**Screening crystals of space group R3m that contain carbon by mean nearest-neighbour distance**

Among 11 crystals of space group R3m that contain carbon, you look for a mean nearest-neighbour distance of 2.22 Å, with a tolerance of 0.01 Å. The calculations run one by one in MACE 0.3.16 with MACE-MPA-0. You start from the known mean atomic masses of the candidates, listed below.

```
candidate  mean atomic mass (u)
TiSi6C7                      21
Ti7TaC4                      47
ZrGeC2                       47
Ge2Sn3C3                     67
HfSi6C7                      31
ZrSi6C7                      25
Si7SnC8                      26
HfNb2VC4                     58
ZrSi4Ge4C                    51
LaScB6C6                     23
TiVSiC                       35
```

Past results for crystals of space group R3m that contain carbon guide the search. In these crystals a higher mean atomic mass mostly means a larger mean nearest-neighbour distance. TiVSiC comes first, with a mean nearest-neighbour distance of 2.20 Å. The result lies below the target. You move to a higher mean atomic mass and pick ZrGeC2 (47 u), which yields 2.05 Å. The result for ZrGeC2 moves away from the target, against the rule of thumb, so the mean atomic mass is not all that counts. The search continues. Since the value falls short of the target, HfNb2VC4 comes next, with a higher mean atomic mass of 58 u. It gives 2.21 Å. The value is close enough to 2.22 Å, so this crystal is the answer.